Among 14 crystals with the rock-salt structure, the aim is one with a mean nearest-neighbour distance of 2.87 Å, give or take 0.04 Å. The mean nearest-neighbour distance is calculated with AM05 in VASP for one candidate after another. The mean atomic mass of every candidate is already known and is listed below.

| candidate | mean atomic mass (u) |
|---|---|
| SnAs | 96.8 |
| MgO | 20.2 |
| ScAs | 59.9 |
| SrO | 51.8 |
| AlTe | 77.3 |
| PbSe | 143.1 |
| CdTe | 120.0 |
| BaSe | 108.2 |
| LaO | 77.5 |
| PbS | 119.6 |
| MgS | 28.2 |
| VC | 31.5 |
| CaO | 28.0 |
| InN | 64.4 |

For crystals with the rock-salt structure, earlier calculations suggest that the mean nearest-neighbour distance is mostly larger when the mean atomic mass is higher. The choice of candidates follows that trend.

The first candidate is SrO, and its mean nearest-neighbour distance comes out as 2.58 Å. Since the value is below the target, LaO follows, its mean atomic mass of 77.5 u being higher. It returns 2.55 Å. The rule of thumb fails for LaO, whose result moves away from the target. Something besides mean atomic mass matters, so more candidates follow. To bring the value up, a crystal with a higher mean atomic mass is chosen: BaSe, at 108.2 u. It gives 3.29 Å. A straight line through the last two results puts the target at a mean atomic mass of about 90.8 u. Of the candidates left, SnAs comes nearest (96.8 u), and it gives 2.86 Å. This crystal fits, and the search ends here.